### Finding the biaxial strain in the (0001) plane that gives Al6P5N (P31m) a chosen volume per atom

Using VASP with LAK, runs at several values of the biaxial strain in the (0001) plane are made until the volume per atom of Al6P5N (P31m) is within 0.05 Å³ of 18.91 Å³. Runs are available only at the following settings: -1.2, 0, +1.2 and +2.4 %.

The first calculation is done at 0 % and comes out at 18.59 Å³. So far the result is too low. It is known that stretching a crystal usually gives it more volume, which points the search toward +1.2 %. That run gives 18.94 Å³. That falls within the tolerance, which completes the search in two runs. An interpolation between the runs puts the point of exactly 18.91 Å³ at about +1.10 %.